This study searches among 11 crystals that contain magnesium for one with a longitudinal speed of sound of 4.11 km/s, to within 0.06 km/s, calculating candidates one by one with PET-MAD-S 1.6 in UPET 0.3.1.

The mean atomic mass of each candidate is known beforehand and appears in the table below.

| candidate | structure | mean atomic mass (u) |
|---|---|---|
| Mg3Zn6Cd3Se11S | P31m | 71.0 |
| MgZn5Se3S3 | P3m1 | 57.0 |
| MgZnSe2 | P-4m2 | 61.9 |
| MgZn4SeS4 | R3m | 49.3 |
| Mg10AlIn3 | Cm | 43.9 |
| Mg2GeSnP4 | I-4 | 45.5 |
| MgZnCd2S4 | P3m1 | 55.3 |
| CsMgF3 | cubic perovskite | 42.8 |
| MgHfZn4 | F-43m | 77.4 |
| Mg4Te3S | Cm | 64.0 |
| KMgF3 | cubic perovskite | 24.1 |

Among crystals that contain magnesium, a higher mean atomic mass has mostly gone together with a lower longitudinal speed of sound in earlier results, and the search uses this as a guide.

The first candidate is Mg10AlIn3, and its longitudinal speed of sound comes out as 4.77 km/s. As the result exceeds the target, we turn to a crystal with a higher mean atomic mass, namely MgZn5Se3S3 (57.0 u), which yields 4.85 km/s. The result for MgZn5Se3S3 moved away from the target, contrary to the rule of thumb, so the mean atomic mass is evidently not all that counts. The search continues. Since the last result is too high, Mg3Zn6Cd3Se11S is chosen next for its higher mean atomic mass of 71.0 u. The calculation gives 4.14 km/s. The result falls within the tolerance, so this crystal is the one sought, found after three runs.